We want to find, among 10 crystals of space group P3m1, a crystal with a density of 4.534 g/cm³, allowing 0.100 g/cm³ either way. The density is calculated for one candidate after another with SCAN in GPAW. Here is the mean atomic mass of each candidate, known before the search begins.

```json
[
  {"candidate": "In2SbAs", "mean atomic mass (u)": 106.58},
  {"candidate": "AlBN2", "mean atomic mass (u)": 16.45},
  {"candidate": "AlIn2SbAs2", "mean atomic mass (u)": 88.04},
  {"candidate": "B2AsP", "mean atomic mass (u)": 31.88},
  {"candidate": "AlInSbAs", "mean atomic mass (u)": 84.62},
  {"candidate": "GaInN2", "mean atomic mass (u)": 53.14},
  {"candidate": "HgCdTe2", "mean atomic mass (u)": 142.05},
  {"candidate": "AlGa2AsP2", "mean atomic mass (u)": 50.55},
  {"candidate": "Hg2TeSe", "mean atomic mass (u)": 151.94},
  {"candidate": "GaAlAs2", "mean atomic mass (u)": 61.64}
]
```

Among crystals of space group P3m1, earlier results show that the density is mostly higher when the mean atomic mass is higher. This guides our choice of candidate. First up is In2SbAs, for which we obtain 5.662 g/cm³. To bring the value down toward the target, we try GaAlAs2, with a lower mean atomic mass of 61.64 u. The result is 4.482 g/cm³. This is within the tolerance of the target, so this crystal is the one we were looking for.